The aim is to find which of 10 crystals that contain zirconium has a band gap of 0.804 eV, within 0.100 eV. The band gap is calculated for one candidate at a time with HSE03 in VASP. All structures used here had first been relaxed with LDA. Each candidate's mean atomic mass is known in advance and is given in the following table.

```
candidate	structure	mean atomic mass (u)
Ba2ZrTiO6	Amm2	51
ZrTiPb2O6	I4mm	65
ZrHf2TiS8	P-42m	63
ZrPbS3	Pnma	79
ZrHf2TiO8	P-42m	52
ZrHfPb2S6	Pmc2_1	88
Zr3HfPb4S12	Pm	83
ZrHfTi2O8	C222	41
ZrHf3Pb4S12	Pm	92
ZrHf2TiSe8	P-42m	94
```

The next candidate was chosen using a trend from earlier results for crystals that contain zirconium: a higher mean atomic mass mostly goes with a smaller band gap.

The first calculation, for Zr3HfPb4S12, gives 1.461 eV. The value lies above the target. The next candidate, ZrHf3Pb4S12, has a higher mean atomic mass of 92 u and gives 1.492 eV. Against the rule of thumb, ZrHf3Pb4S12 gives a result further from the target. The mean atomic mass alone therefore does not decide the outcome, and the search goes on. Since the value is too high, the next candidate is ZrHf2TiSe8, with a higher mean atomic mass of 94 u. Its result is 0.807 eV. The result matches the target of 0.804 eV within the tolerance, so this crystal is the one sought.